The task is to find the thickness of a film with (10-10) faces at which the surface energy of MoC (NiAs type) reaches 2.162 J/m², within 0.006 J/m². This is answered by calculations with PBE in FLEUR MaX-R8.1. The settings for which runs can be made are limited to 5, 7.6, 10.1 and 12.6 Å. Values between or beyond these cannot be calculated.

Starting at 5 Å, the calculation gives 2.288 J/m².

The first run, at the extreme setting, gave a value that was too high, which leaves only one direction open. The run at 7.6 Å comes next and yields 2.164 J/m².

The target is thus met within the tolerance, and the search concludes after two runs.